To find the strain along [001] under uniaxial stress for which the mean nearest-neighbour distance of Si4Ge5Sn (I-4) is 2.4527 Å (within 0.0005 Å), I ran a series of PET-OMat-S calculations in UPET 0.3.1. Only -1.6, -0.8, 0, +0.8 and +1.6 % can be used as settings.

A first run at +0.8 % results in 2.4499 Å. At this point the result was too low. It is known that stretching a crystal usually moves its atoms apart, so the next run used +1.6 % and gave 2.4527 Å. That is close enough to the target of 2.4527 Å, and no further runs were needed.